Calculations with WC in Quantum ESPRESSO are used, one candidate at a time, to find which of 15 crystals that contain phosphorus has a volume per atom of 9.8 Å³ to within 0.7 Å³. Listed below is the mean atomic mass of each candidate, which is already known.

\begin{tabular}{lrr}
\hline
candidate & structure & mean atomic mass (u) \\
\hline
GaInP2 & P3m1 & 61.62 \\
Ga2PN & Pmc2\_1 & 46.11 \\
Al2InP3 & P3m1 & 43.62 \\
AlInBiP & P3m1 & 95.44 \\
AlInP2 & P-4m2 & 50.94 \\
Y2PN & P4/mmm & 55.70 \\
GaInAsP & Pmm2 & 72.61 \\
B2PN & Pmc2\_1 & 16.65 \\
P3N5 & Imm2 & 20.37 \\
LaP & rock salt & 84.94 \\
AlGaAsP & Pmm2 & 50.65 \\
B2PN & P-4m2 & 16.65 \\
AlInAsP & P3m1 & 61.92 \\
LiZnP & half-Heusler & 34.43 \\
MoP & WC type & 63.46 \\
\hline
\end{tabular}

As earlier results for crystals that contain phosphorus show, those with a higher mean atomic mass tend to have a larger volume per atom, which serves as a guide in choosing candidates. A first calculation for GaInP2 yields 22.7 Å³. The result is too high, so the next candidate should have a lower mean atomic mass: B2PN (Pmc2_1), at 16.65 u, which gives 8.6 Å³. According to a linear estimate from the last two results, the target lies at a mean atomic mass of about 20.48 u. Among those left, P3N5 is nearest (20.37 u) and gives 9.4 Å³. The tolerance is satisfied, which identifies this crystal as the one the search was looking for.